We look for a crystal with a mean nearest-neighbour distance of 2.484 Å, give or take 0.020 Å, among 8 crystals of space group Imm2. The calculations use LDA in CP2K 2026.2 and are done for one candidate at a time.

For each candidate, the mean atomic mass is known in advance. It is listed here.

| candidate | mean atomic mass (u) |
|---|---|
| Sn2Pb3Te3Se2 | 139.98 |
| In5AsP4 | 77.29 |
| Hg3Se2S | 131.96 |
| Cd3Se2S | 87.87 |
| Zn3Se2S | 64.36 |
| Si2GeSn2 | 73.24 |
| Ga4InP5 | 54.86 |
| GeBi2Te2Se2 | 129.10 |

Earlier calculations on crystals of space group Imm2 show that the mean nearest-neighbour distance mostly increases with the mean atomic mass. This rule, which we apply only to crystals of space group Imm2, guides the choice.

The first candidate is Cd3Se2S, and its mean nearest-neighbour distance comes out as 2.547 Å. This is too high, so we turn to a crystal with a lower mean atomic mass: In5AsP4, with 77.29 u. It gives 2.536 Å. Too high. We therefore choose Si2GeSn2, whose mean atomic mass is lower (73.24 u), and find 2.474 Å. That matches the target of 2.484 Å, and the search is complete.